# Choice of a crystal among films with (010) faces that contain tellurium by electron affinity

An electron affinity of 3.124 eV, within 0.030 eV, is the target for a search among 16 films with (010) faces that contain tellurium. The calculations use r2SCAN in VASP, one candidate after another. Relaxation of the crystal structures was done first, with PBEsol. Each candidate's band gap, as found in earlier calculations, appears in the table below.

| candidate | crystal structure | film | band gap (eV) |
|---|---|---|---|
| GeSnTeSe(010) | R3m | 8.4 Å | 0.7 |
| MgZn2Cd2Te5(010) | Imm2 | 4.5 Å | 2.5 |
| CdHg2Te3(010) | Imm2 | 6.9 Å | 1.3 |
| Sn2Sb2Te5(010) | Cm | 12.4 Å | 0.5 |
| Sc2GeTe3Se(010) | Imm2 | 8.7 Å | 0.4 |
| Sn2TeS(010) | Cm | 8.5 Å | 0.8 |
| Cd5Te4Se(010) | R3m | 6.8 Å | 1.9 |
| As2Te2S(010) | Cm | 3.9 Å | 1.5 |
| Bi2Sb2Te5Se(010) | Cm | 8.6 Å | 0.8 |
| GeSnTe2(010) | Cm | 6.4 Å | 0.4 |
| Mg2ZnHg2Te5(010) | Cm | 6.8 Å | 1.8 |
| BiSbTe4(010) | C2/m | 9.2 Å | 0.2 |
| SnPb2TeSe2(010) | Immm | 13.1 Å | 0.5 |
| Ge4Te2SeS(010) | Cm | 10.0 Å | 0.8 |
| ZnCd3Te4(010) | Cm | 9.0 Å | 2.3 |
| HfPt2TeSe5(010) | Cm | 3.8 Å | 0.6 |

For films with (010) faces that contain tellurium, earlier results link a larger band gap to a smaller electron affinity in most cases. The choice of the next candidate follows this trend.

1. For the first candidate, CdHg2Te3(010), the electron affinity comes out as 3.978 eV.
2. The value is too high. With a larger band gap of 2.5 eV, MgZn2Cd2Te5(010) is next and gives 3.129 eV.

Its result meets the target of 3.124 eV within the tolerance, and the search among the crystals ends.